**Finding a crystal with a chosen volume per atom among crystals of space group C2/m**

Here 13 crystals of space group C2/m are checked one at a time for a volume per atom of 25.69 Å³, to within 0.60 Å³, using PBE in VASP 6.6.1. For guidance, here is the known mean atomic mass of each candidate.

```
candidate	mean atomic mass (u)
YSc4AlN6	31.65
TaNbAl2O8	37.98
Tm2Mn4NiB4	59.96
Lu4TiSe4O4	86.74
PtTe2	150.09
Y2Ga3Fe14C2	56.80
Tb2MnGe2	103.61
ZrAl5C6	24.85
Ba3Li2Ni2Sn8	99.53
Li2Au3Sn	120.58
Si	28.09
TiZnTl2S4	81.28
TmNi8P2	63.67
```

For crystals of space group C2/m, the mean atomic mass and the volume per atom have mostly risen together in earlier results. So we pick candidates with that in mind.

Candidate one is Y2Ga3Fe14C2, which gives 12.75 Å³.

That is too low, so next is a crystal with a higher mean atomic mass. This is PtTe2, at 150.09 u, and it gives 25.86 Å³.

That matches 25.69 Å³ within the tolerance, so this is our crystal.